The question is which of 10 crystals with the half-Heusler structure has an elastic constant C12 of 176 GPa, within 5 GPa. The elastic constant C12 was calculated for one candidate at a time, with SevenNet-l3i5 in SevenNet. The table below gives the mean nearest-neighbour distance of the candidates, taken from earlier calculations.

| candidate | mean nearest-neighbour distance (Å) |
|---|---|
| PtSiPb | 2.7727 |
| RbNaSe | 3.2870 |
| PdPtSi | 2.4817 |
| NbFeSb | 2.5847 |
| BaMgGe | 3.1825 |
| CaMgGe | 2.9442 |
| AlGaAu | 2.6550 |
| NaLiS | 2.6848 |
| ZrPtGe | 2.6892 |
| SrMgGe | 3.0613 |

For crystals with the half-Heusler structure, previous results indicate that the mean nearest-neighbour distance and the elastic constant C12 tend to move in opposite directions: where the mean nearest-neighbour distance is larger, the elastic constant C12 is mostly lower. This informs the order of candidates.

The calculation for SrMgGe, the first candidate, gives 23 GPa. That is too low, so the next candidate should have a smaller mean nearest-neighbour distance: PdPtSi, at 2.4817 Å. It gave 176 GPa. This crystal is accordingly the one that was being looked for, and no further candidates need to be examined.